This section determines the biaxial strain in the (100) plane that brings the mean nearest-neighbour distance of Ge2SiN4 (I-42d) to 1.764 Å within 0.001 Å. The calculations use PET-OMAD-S in UPET 0.3.1. We can run the calculation only at -2.25, -1.5, -0.75 and 0 %.

A first calculation at −0.75 % returns 1.770 Å. So far the value is too high. Given that stretching a crystal usually moves its atoms apart, the search turns to −2.25 %, where the calculation yields 1.764 Å. This lies within the tolerance, and the search ends after two runs.